**What strain along the line at right angles to a shortest lattice vector under uniaxial stress gives GaInSe2 (single layer) the minimum direct gap we want?**

We want the strain along the line at right angles to a shortest lattice vector under uniaxial stress at which GaInSe2 (single layer) has a minimum direct gap of 2.377 eV, to within 0.010 eV, and we find it with HSE06+D3(BJ) calculations in VASP 6.6.1. Before these calculations, the structures had been relaxed with PBE. The choice is limited to the settings that can actually be calculated, namely -1.6, -0.8, 0, +0.8 and +1.6 %.

A first calculation at −1.6 % yields 2.432 eV. The opening run sat at one end of the range of settings, and its value was too high. With only one direction left to explore, we move to −0.8 %, which produces 2.374 eV. This is close enough to the target of 2.377 eV, and the search stops. Between the runs, an interpolation puts the exact value of 2.377 eV at about −0.841 %.